## Band gap of Ga2O3 (C2/m) as a function of strain along [100] under uniaxial stress

This section finds the strain along [100] under uniaxial stress giving Ga2O3 (C2/m) a band gap of 1.923 eV, within 0.006 eV, using LDA calculations in GPAW 26.7.0. Input structures: relaxed with PBE. Calculations are available only at -2, -1, 0, +1 and +2 %.

Run 1: 0 %, result 1.862 eV.

The result is too low. A second point at +2 % is needed to establish the direction. It gives 1.800 eV.

From the last two points, a straight line predicts the target at about −2.0 %. Running at −2 %, the nearest available value, gives 1.920 eV.

This is within the tolerance, and the search ends.

Each run is given below, in the sequence in which it was carried out.

| strain (%) | band gap (eV) |
|---|---|
| 0 | 1.862 |
| 2 | 1.800 |
| −2 | 1.920 |